The aim is to find the biaxial strain in the (0001) plane at which ZrAlNi (P-62m) has a volume per atom of 15.825 Å³ (tolerance 0.005 Å³). Calculations were run with PET-MAD-S 1.6 in UPET. The available settings are limited to -4.5, -3, -1.5 and 0 %.

Run 1 is at 0 % and gives 15.916 Å³.

It is known that stretching a crystal usually gives it more volume. As the value at this point was too high, -1.5 % was chosen next and returned 15.905 Å³.

The change was in the right sense but insufficient, so -3 % is tried, with a result of 15.893 Å³.

The last step went in the right direction but not far enough, so the next run is at -4.5 %, further on. It gives 15.822 Å³.

This meets the target within the tolerance, and the search finished after four runs.

An interpolation between the calculated points places exactly 15.825 Å³ at about -4.44 %.